Question: which biaxial strain in the (010) plane gives TaNbIn2O8 (P2) a band gap of 3.26 eV, to within 0.01 eV? Runs with Quantum ESPRESSO at the LDA level settle it. Relaxation of the structures was done earlier with r2SCAN. The possible settings are -1.5, -0.75, 0, +0.75 and +1.5 %, and no others.

First result: 3.31 eV, at 0 %. Since the value is too high and one run leaves the direction open, we test -0.75 % and get 3.36 eV.

From a straight line through the last two runs, the estimate is +0.75 %. The run at +0.75 %, nearest to it, gives 3.26 eV. That is within tolerance, so no further run is needed. The search took three runs.